Which of the 10 crystals that contain scandium has a band gap of 4.035 eV, within 0.200 eV, is found by calculating candidates in turn with r2SCAN in VASP.

Previous calculations provide the volume per atom of all candidates. They are collected in the following table.

```
candidate,structure,volume per atom (Å³)
YScNb2O8,P2,12.0
ScAg2BiS4,P2/m,20.9
Sc3Al3Ga3In2BN12,P3,11.9
LuScTi2O7,C2/c,13.7
Sc3GaSi,Pm-3m,24.4
YSc2P3,P4/mmm,20.3
ScGaGeO,R-3m,16.5
Sc2GaInN4,C2/m,11.3
ScInN2,Pmc2_1,15.0
MgSc4ZnSe8,F-43m,24.4
```

Earlier results for crystals that contain scandium show that those with a larger volume per atom mostly have a smaller band gap. This guides the choice of the next candidate.

MgSc4ZnSe8 is calculated first and gives 0.963 eV. Too low, so a smaller volume per atom is chosen: LuScTi2O7, at 13.7 Å³. Result: 4.063 eV. With 4.063 eV, LuScTi2O7 fulfils the condition after two runs.